Among 9 crystals that contain thallium, which one comes to a minimum direct gap of 1.508 eV, within 0.100 eV? To find out, PW91 calculations are run in FLEUR, one crystal at a time. These values rest on structures relaxed earlier with PBE.

The mean atomic mass of each candidate is already known and is listed below.

| candidate | mean atomic mass (u) |
|---|---|
| TlSbTe2 (R-3m) | 145 |
| Tl2PdCl4 (P4/mmm) | 94 |
| Sr2TlAsI2 (P-6m2) | 118 |
| LiTlF4 (R-3m) | 48 |
| TlBiTe2 (R-3m) | 167 |
| Tl2SiF6 (Fm-3m) | 61 |
| Tl2SnCl6 (Fm-3m) | 82 |
| AlTlH4 (C2/c) | 39 |
| Cs2LaTlCl6 (Fm-3m) | 82 |

For crystals that contain thallium, earlier results suggest that mean atomic mass and minimum direct gap move in opposite directions: a higher mean atomic mass usually means a smaller minimum direct gap. This is how the candidates are chosen. For TlSbTe2, the first candidate, the result is 0.179 eV. The result is too low. We move to a crystal with a lower mean atomic mass, Sr2TlAsI2 (118 u), which gives 0.619 eV. A straight line through the last two results puts the target at a mean atomic mass of about 63 u. Of the crystals left, Tl2SiF6 comes nearest, at 61 u, and gives 5.032 eV. Through the last two results a straight line suggests a mean atomic mass near 107 u. Tl2PdCl4, at 94 u, is the nearest of the remaining candidates and gives 1.493 eV. This crystal is the one that was looked for, so the search stops here.